# Band gap of GaSe (P-6m2) as a function of number of layers

The task for GaSe (P-6m2) is to find the number of layers that brings its band gap to 2.0 eV, within 0.1 eV, using r2SCAN+D3(BJ) calculations in GPAW 26.7.0. Structures were relaxed beforehand with PBE+D3(BJ). We can run at 1, 2, 3 and 4 layers, with nothing in between.

Run 1, at 3 layers, comes out at 1.7 eV. This falls short of the target, but a single result does not fix the direction, so the second calculation is placed at 2 layers. It comes out at 2.0 eV. This meets the tolerance. Search finished.